This section looks for a crystal among 12 crystals of space group C2/m that contain fluorine whose band gap on the k-point mesh is 2.07 eV, within 0.20 eV. Candidates are calculated one after another with PBE+U in VASP. Gaps under 0.1 eV are given as zero. Listed below is the formation energy of the candidates, as found in earlier calculations.

| candidate | formation energy (eV/atom) |
|---|---|
| Li6V2CrF18 | -3.073 |
| Rb2LiCo3F12 | -2.580 |
| Fe4Sn2O9F2 | -1.887 |
| Cr4Sn2O9F2 | -1.987 |
| LiZr2MnF11 | -3.786 |
| NaTi2FeF11 | -3.413 |
| Rb2Mn2O3F2 | -2.218 |
| Cs2TiFe3F12 | -3.066 |
| Li3Mn3O4F4 | -2.555 |
| BaSrNi3F10 | -3.079 |
| Ti4Ni2O9F2 | -2.936 |
| RbKVF5 | -3.204 |

Among crystals of space group C2/m that contain fluorine, a higher formation energy has mostly gone with a smaller band gap on the k-point mesh in earlier results, and the search uses this as a guide.

The first candidate is BaSrNi3F10, and its band gap on the k-point mesh comes out as 5.56 eV. That is too high, so a crystal with a higher formation energy comes next: Fe4Sn2O9F2, with -1.887 eV/atom. It gives 1.96 eV. Here the search is complete. This is the crystal that matches 2.07 eV.